## A search of crystals of space group Pm-3m for a prescribed linear thermal expansion coefficient at 300 K

Among 10 crystals of space group Pm-3m, one is sought whose linear thermal expansion coefficient at 300 K equals 11.07 ×10⁻⁶/K to within 2.00 ×10⁻⁶/K. Candidates are calculated in turn with PBEsol, using VASP. For each of the candidates, the bulk modulus is already known from previous calculations and is shown below.

\begin{tabular}{lr}
\hline
candidate & bulk modulus (GPa) \\
\hline
CaB6 & 153.2 \\
Hf3TiN4 & 291.7 \\
Na4ICl3 & 22.3 \\
Li8Se3S & 36.9 \\
HfNb3C4 & 305.9 \\
KNa3Br4 & 19.4 \\
Ca4SeS3 & 58.8 \\
CsK3Cl4 & 17.1 \\
KNa3Cl4 & 23.5 \\
KNa3F4 & 43.0 \\
\hline
\end{tabular}

Earlier results for crystals of space group Pm-3m show that those with a higher bulk modulus mostly have a smaller linear thermal expansion coefficient at 300 K. This guides the choice of candidates. For KNa3F4, the first candidate, the calculation yields 39.55 ×10⁻⁶/K. As the result exceeds the target, the next candidate should have a higher bulk modulus. CaB6, with 153.2 GPa, gives 5.46 ×10⁻⁶/K. Being too low, this result points to a crystal with a lower bulk modulus. The choice falls on Ca4SeS3 (58.8 GPa), which yields 14.02 ×10⁻⁶/K. The search is concluded with a negative result. According to the results so far and the rule applied, the bulk modulus of the sought crystal ought to lie in the interval from 58.8 GPa to 153.2 GPa. Every untried candidate lies outside it. The closest value recorded is 14.02 ×10⁻⁶/K, for Ca4SeS3.